# Screening crystals that contain tantalum for a prescribed density

Among 15 crystals that contain tantalum, one is to be found whose density equals 6.17 g/cm³ within a tolerance of 0.20 g/cm³. The candidates are calculated one after another, with vdW-DF3-opt1 in Quantum ESPRESSO.

The following table gives the known mean atomic mass of every candidate.

| candidate | structure | mean atomic mass (u) |
|---|---|---|
| HfTaSi | Fmmm | 129 |
| Zr2TaGe6 | C222 | 89 |
| TiTa | WC type | 114 |
| TaV2Ge6 | C222 | 80 |
| TaNb2Al7Ni2 | Cm | 56 |
| Ta3In | P4/mmm | 164 |
| Ta2V | I4/mmm | 138 |
| TaPd | R-3m | 144 |
| TaNb2Ge6 | C222 | 89 |
| ZrTaV4 | F-43m | 79 |
| TaPd | CsCl type | 144 |
| Ta2PdO6 | P4_2/mnm | 63 |
| Ta2PdO6 | Cmmm | 63 |
| TaAlNi2 | Heusler | 81 |
| TiTa | P-3m1 | 114 |

For crystals that contain tantalum, earlier results indicate that the density is mostly higher where the mean atomic mass is higher. This trend is used in choosing the next candidate. The first candidate is Ta2V, and its density is found to be 14.14 g/cm³. A value above the target calls for a crystal with a lower mean atomic mass. The choice falls on TaNb2Al7Ni2 (56 u), which yields 6.23 g/cm³. For TaNb2Al7Ni2, a value of 6.23 g/cm³ is found, which meets the target. The search is therefore complete after two runs.